To find a crystal among 11 films that contain copper whose surface energy equals 1.23 J/m² within 0.06 J/m², we calculated the surface energy candidate by candidate using MACE-MPA-0 in MACE. Values of the mean nearest-neighbour distance for all candidates are available from earlier calculations and are listed below.

```
candidate,crystal structure,film,mean nearest-neighbour distance (Å)
Cu2O(311),Pn-3m,3.8 Å,1.9279
Cu2GeSe3(100),Imm2,7.9 Å,2.3962
AlCuS2(110),I-42d,9.4 Å,2.2448
BaCuRuAs2(100),I-4m2,4.1 Å,2.5244
Co2Ni2Cu(10-11),R-3m,6.4 Å,2.3973
CaCu2S2(11-20),P-3m1,11.5 Å,2.4240
CoCu2(110),fluorite,9.8 Å,2.4016
AlCuRu2(100),Pmn2_1,8.6 Å,2.5706
AlCu(010),P2_1/m,5.4 Å,2.4378
Cu5W(10-10),P6_322,7.7 Å,2.5311
Ni2CuSn(100),Ama2,6.5 Å,2.5597
```

Since earlier results for films that contain copper show that a higher surface energy is mostly found where the mean nearest-neighbour distance is larger, the search was directed accordingly.

We began with CoCu2(110), for which the calculation yields 0.98 J/m². This is below the target, so we turned to a crystal with a larger mean nearest-neighbour distance, namely AlCu(010) (2.4378 Å), which gives 1.25 J/m². The crystal thus meets the target of 1.23 J/m² within the tolerance and is the one the search was aimed at.